Calculations with Stillinger-Weber in LAMMPS are made for one candidate at a time, to find which of 11 crystals that contain mercury has a mean nearest-neighbour distance of 2.49 Å within 0.01 Å. Known values of the mean atomic mass are given for all candidates in the following table.

| candidate | mean atomic mass (u) |
|---|---|
| HgZnTe2 (Cm) | 130.29 |
| CdHg2S3 (Cmc2_1) | 101.63 |
| Cd3Hg3SeS5 (Cm) | 98.19 |
| Hg3SeS2 (I-4m2) | 124.14 |
| HgZnTe2 (P-4m2) | 130.29 |
| Hg2TeS (P-4m2) | 140.21 |
| Zn2CdHgSe2S2 (P3m1) | 83.23 |
| Zn2Cd2HgSe4S (Cm) | 90.41 |
| Hg8Se3S5 (P3m1) | 125.12 |
| Zn2CdHgSe2S2 (Pm) | 83.23 |
| Zn4HgTe5 (R3m) | 110.01 |

Earlier results for crystals that contain mercury show that a higher mean atomic mass mostly goes with a larger mean nearest-neighbour distance. This is used to guide the choice.

The search starts with Zn4HgTe5, giving 2.65 Å. Too high a value is obtained, so the search moves to a lower mean atomic mass. For Zn2CdHgSe2S2 (Pm), with 83.23 u, the result is 2.44 Å. With a straight line through the last two results, the target is placed at a mean atomic mass of about 89.61 u. Of the candidates left, Zn2Cd2HgSe4S is nearest, at 90.41 u, and the result is 2.49 Å. The target is met by this crystal, so no further candidates are examined.